Strain along [010] under uniaxial stress needed for a chosen uniaxial stress in Al2In2AsN3 (Cm)

We look for the strain along [010] under uniaxial stress at which Al2In2AsN3 (Cm) has a uniaxial stress of 1.6 GPa. A deviation of up to 0.3 GPa is accepted. Each run is a PBEsol calculation with VASP. Only the settings -2.4, -1.2, +1.2 and +2.4 % are available for runs.

Run 1 is at -2.4 % and gives -3.1 GPa.

So far the result is too low. From physics, more stretching needs more tensile stress. The next setting is chosen on the side this points to. -1.2 % gives -1.5 GPa.

From a linear estimate, the target lies at about +1.1 %. We pick +1.2 %, the nearest available setting, and get 1.6 GPa.

This matches 1.6 GPa within the tolerance. No further runs are needed.